Candidates among crystals that contain manganese for a wanted mean nearest-neighbour distance

The target was a mean nearest-neighbour distance of 2.398 Å, within 0.020 Å. The candidates were 13 crystals that contain manganese. I calculated one at a time, with PBEsol in VASP.

The mean atomic mass is already known for every candidate. Here it is:

| candidate | structure | mean atomic mass (u) |
|---|---|---|
| MnFeNi2P2 | Pmn2_1 | 48.35 |
| KMnBi | P4/nmm | 101.01 |
| MnFeNi5Pt | P4/mmm | 74.92 |
| Mg2Mn3AlS8 | R-3m | 35.49 |
| Mn5Co4Pd | P4/mmm | 61.68 |
| Mn3HgTe2S2 | P3m1 | 85.59 |
| MnBiO3 | R3 | 62.38 |
| MnWSeS | P3m1 | 87.45 |
| TiMnCo2O6 | R3 | 31.67 |
| MnFe2Co | P4/mmm | 56.39 |
| Mn2AsP | Pmc2_1 | 53.94 |
| MnFeNiPd | Pmm2 | 68.97 |
| SrMn4O8 | R-3m | 33.49 |

Earlier results for crystals that contain manganese show that those with a higher mean atomic mass mostly have a larger mean nearest-neighbour distance. I used that to pick the next candidate. The first candidate was MnFeNiPd. Its mean nearest-neighbour distance came out at 2.527 Å. The value was too high, so the next candidate needed a lower mean atomic mass. Mn5Co4Pd has 61.68 u. Its result was 2.465 Å. A straight line through the last two results puts the target at a mean atomic mass of about 53.80 u. Of those left, Mn2AsP comes nearest, at 53.94 u. It gave 2.280 Å. From the last two results, a linear estimate suggests a mean atomic mass of about 58.88 u. So I ran MnFe2Co, whose mean atomic mass of 56.39 u is closest. That gave 2.410 Å. This one fits, so I stopped here.